## Which of the crystals that contain zirconium has the wanted density?

We want to find, among 12 crystals that contain zirconium, a crystal with a density of 4.71 g/cm³, allowing 0.20 g/cm³ either way. The density is calculated one candidate after another with MACE-MPA-0 in MACE. The table below gives the mean atomic mass of each candidate, which is known in advance.

<table>
<tr><th>candidate</th><th>structure</th><th>mean atomic mass (u)</th></tr>
<tr><td>Zr4Hf3Sn</td><td>Pmm2</td><td>127</td></tr>
<tr><td>ZrHf4GeO12</td><td>I222</td><td>59</td></tr>
<tr><td>ZrTi3C4</td><td>Cmmm</td><td>35</td></tr>
<tr><td>ZrHfTi2O8</td><td>P-1</td><td>41</td></tr>
<tr><td>Zr2AlIn2CdNi4</td><td>Amm2</td><td>79</td></tr>
<tr><td>Ba3Zr3In2C2</td><td>P-4m2</td><td>94</td></tr>
<tr><td>ZrSiO4</td><td>P2_1/m</td><td>31</td></tr>
<tr><td>ZrVN2</td><td>P4/mmm</td><td>43</td></tr>
<tr><td>Ba3SrZr2O8</td><td>Amm2</td><td>58</td></tr>
<tr><td>ZrHf2TiN4</td><td>Cm</td><td>69</td></tr>
<tr><td>ZrHf2C3</td><td>P-3m1</td><td>81</td></tr>
<tr><td>ZrTiSe4</td><td>Cmmm</td><td>76</td></tr>
</table>

For crystals that contain zirconium, earlier results indicate that mean atomic mass and density mostly rise together: those with a higher mean atomic mass tend to have a higher density. We let this steer the search.

Beginning with ZrTi3C4, we find 5.34 g/cm³.

This is too high, so we turn to a crystal with a lower mean atomic mass: ZrSiO4, whose mean atomic mass is 31 u. It gives 4.58 g/cm³.

This is the crystal we were looking for, and it took two runs to find it.